Goal: find the pressure at which AlCo (CsCl type) has a mean nearest-neighbour distance of 2.4392 Å, within 0.0020 Å. We use r2SCAN calculations in GPAW. The data set covers 0, 2.5, 5 and 10 GPa and no other settings.

Run 1 is at 0 GPa. The result is 2.4497 Å. The value so far is too high. Since pressure usually brings the atoms closer together, the next run uses 2.5 GPa. It gives 2.4399 Å. This matches the target of 2.4392 Å within the tolerance. The search stops after two runs.